Among 13 crystals of space group I4_1/amd, is there one whose band gap comes to 1.51 eV, within 0.20 eV? The band gap of each candidate is worked out in turn, using PBE in Quantum ESPRESSO 7.5. For each candidate, the mean nearest-neighbour distance has already been calculated. Those values are as follows.

| candidate | mean nearest-neighbour distance (Å) |
|---|---|
| HfO2 | 2.067 |
| YInN2 | 2.323 |
| YAlN2 | 2.048 |
| ScPO4 | 1.659 |
| In2AgGe2 | 2.823 |
| YGaN2 | 2.058 |
| MgO2 | 1.997 |
| BaNa4N2 | 2.467 |
| ZrHfO4 | 2.205 |
| ScAlN2 | 2.049 |
| ZnHgF4 | 2.278 |
| Cu2Te | 2.514 |
| NbBO4 | 1.576 |

For crystals of space group I4_1/amd, past results indicate that the mean nearest-neighbour distance and the band gap tend to move in opposite directions. A larger mean nearest-neighbour distance therefore points to a smaller band gap, which informs the next choice.

Beginning with In2AgGe2, we obtain a band gap of 0.00 eV.

That is too low, so the next candidate should have a smaller mean nearest-neighbour distance: Cu2Te, with 2.514 Å. It gives 0.00 eV.

To bring the value up, the next choice has a smaller mean nearest-neighbour distance: ZrHfO4, at 2.205 Å, giving 3.50 eV.

A straight line through the last two points suggests a mean nearest-neighbour distance near 2.381 Å. Of those left, YInN2 (2.323 Å) comes closest, and yields 1.13 eV.

From the last two results, the linear estimate is a mean nearest-neighbour distance of about 2.304 Å. ZnHgF4 comes nearest among those not yet tried, with 2.278 Å, and gives 1.52 eV.

This is the crystal being sought, so the search ends here.